How I picked one of the crystals of two elements for its density

The question is which of 12 crystals of two elements has a density of 7.3 g/cm³, within 0.4 g/cm³. I calculated the density one candidate at a time with PBE in VASP.

These are the candidates and their mean atomic mass, which I already had.

<table>
<tr><th>candidate</th><th>mean atomic mass (u)</th></tr>
<tr><td>Mg2S (I4/m)</td><td>26.9</td></tr>
<tr><td>Mg5Te2 (P-3m1)</td><td>53.8</td></tr>
<tr><td>CaC (P4/mmm)</td><td>26.0</td></tr>
<tr><td>Pb2F (I4/mmm)</td><td>144.5</td></tr>
<tr><td>Ca2Pd (P6/mmm)</td><td>62.2</td></tr>
<tr><td>Dy3Re (Cu3Au type)</td><td>168.4</td></tr>
<tr><td>PbH6 (Im-3m)</td><td>30.5</td></tr>
<tr><td>TmI4 (P6_3/mmc)</td><td>135.3</td></tr>
<tr><td>Al2Ga (P6/mmm)</td><td>41.2</td></tr>
<tr><td>NaP3 (P-31m)</td><td>29.0</td></tr>
<tr><td>Tl3W (Cu3Au type)</td><td>199.2</td></tr>
<tr><td>CdTe3 (Fm-3m)</td><td>123.8</td></tr>
</table>

Earlier results for crystals of two elements suggest that the density is mostly higher when the mean atomic mass is higher. That guided my choice.

The first run, on Al2Ga, gives 3.8 g/cm³.

That is too low. The next candidate has a higher mean atomic mass. It is CdTe3, at 123.8 u, and it gives 7.2 g/cm³.

So this is the crystal I was looking for.